At which biaxial strain in the (110) plane does BaCu2O2 (I4_1/amd) have a strain normal to the plane of -3.9 %? We accept a deviation of 0.4 %. The calculations use PET-OMAD-S in UPET 0.3.1. You can run the calculation at -3, -1.5, +1.5 and +3 %, but at no other setting.

The first run is at -1.5 %. It gives 2.1 %. With +3 % we get -3.9 %. We chose this setting because the last value was too high and a crystal that is stretched in a plane usually gets thinner across it. That meets the target of -3.9 %. No more runs are needed.